Finding the right biaxial strain in the (0001) plane for a target density in YSc2In2N5 (R3m)

My question here is simple: what biaxial strain in the (0001) plane brings the density of YSc2In2N5 (R3m) to 6.196 g/cm³, give or take 0.010 g/cm³? To find out, I ran PET-OMat-S calculations in UPET 0.3.1. The settings available to me were limited to 0, +0.8, +1.6 and +2.4 %.

I began with 0 %, which gives 6.231 g/cm³. So far the value was too high. It is well established that stretching a crystal usually lowers its density, so the next setting to try was +1.6 %, and it gave 6.084 g/cm³.

0 % and +1.6 % lie on either side of the target, so +0.8 % is the natural next step. It gives 6.157 g/cm³. So the target of 6.196 g/cm³ cannot be hit with the settings on offer. It lies between the results for the neighbours 0 % and +0.8 %, neither within the tolerance. The best of the two is 0 %, with 6.231 g/cm³. If the value changed in a straight line between them, it would reach the target at about +0.38 %.